The question addressed is which biaxial strain in the (001) plane brings the in-plane stress of TaCo3Ru3W (P4mm) to 2.30 GPa, within 0.60 GPa. Answers are obtained from PET-MAD-S 1.6 calculations carried out in UPET. Within this study, a crystal can be evaluated at -1.5, -0.75, +0.75 and +1.5 % only.

A first calculation is made at −0.75 % and returns −3.00 GPa. The result up to this point is too low. Given that more stretching needs more tensile stress, the setting +1.5 % is examined next. It gives 5.02 GPa. A straight line through the last two results reaches the target at about +0.74 %. The nearest available setting, +0.75 %, gives 2.70 GPa. This is within the tolerance around the target, and no further runs are needed. The search required three runs in total.